Density of Sr3Co2Cl2O5 (I4/mmm) as a function of biaxial strain in the (001) plane

The aim was to find the biaxial strain in the (001) plane at which the density of Sr3Co2Cl2O5 (I4/mmm) reached 5.015 g/cm³, within 0.006 g/cm³. This was answered with PBEsol calculations in VASP 6.6.1. No runs were possible between or beyond the listed settings, which were -2, -1, 0, +1 and +2 %.

At 0 %, the first run gave 5.063 g/cm³. With the value so far too high, the search moved to the side indicated by the physics, because stretching a crystal usually lowers its density. The run at +2 % gave 5.003 g/cm³.

Since the target fell between the runs at 0 % and +2 %, +1 % was tried next and gave 5.031 g/cm³. Neither +1 % nor +2 %, adjacent among the available settings, gave a result within the tolerance, although 5.015 g/cm³ lay between their results. Interpolating linearly between the two suggested about +1.6 %. The better result came from +2 %, with 5.003 g/cm³.